## Finding the pressure that gives Si2GeO6 (C222) the wanted band gap

For Si2GeO6 (C222), we look for the pressure at which the band gap comes to 4.560 eV, allowing 0.004 eV either way. We use rev-vdW-DF2 in VASP for each calculation. A different method, PBEsol, was used earlier to relax the crystal structures. One practical point before we go on: calculations can be done only at 0, 3, 6 and 9 GPa.

The calculation at 6 GPa comes first and gives 4.549 eV.
This value is below the target. With only one run, we cannot yet tell which direction helps, so we try 9 GPa next and get 4.560 eV.
Good, that lies within the tolerance of the target value. The search ends here.